**Which isotropic strain yields the wanted pressure for MgB2 (P6/mmm)**

The pressure of MgB2 (P6/mmm) should come to -6.7 GPa, within 3.0 GPa. The isotropic strain that achieves this is sought with PBE in the unnamed plane-wave code. Runs are possible only at -5.37, -1.45, +1.84 and +4.79 %.

The first run, at -1.45 %, gives 7.2 GPa. So far the result is too high, and compressing the lattice raises the pressure. That points to +1.84 %, which gives -7.5 GPa. Here the search ends, since the result is within the tolerance.